The problem is to find the share of S replaced by Te at which the lattice parameter b of Cd3SeS2 (Cm) reaches 4.22 Å, within 0.02 Å. Calculations with r2SCAN in VASP 6.6.1 are used to answer it. Only the settings 0, 25, 50, 75 and 100 % may be used for runs. Intermediate values are not accessible.

We begin at 75 %, which yields 4.46 Å. The value exceeds the target, but one run does not tell us which way to proceed. We therefore try 50 %, which gives 4.39 Å. We have moved the right way but have not yet gone far enough. A run at 0 % gives 4.22 Å. This value is close enough to 4.22 Å, and the search is complete after three runs.

We now collect the runs described above in a single table, keeping the order in which they were made.

```
share replaced (%)  b (Å)
75                   4.46
50                   4.39
0                    4.22
```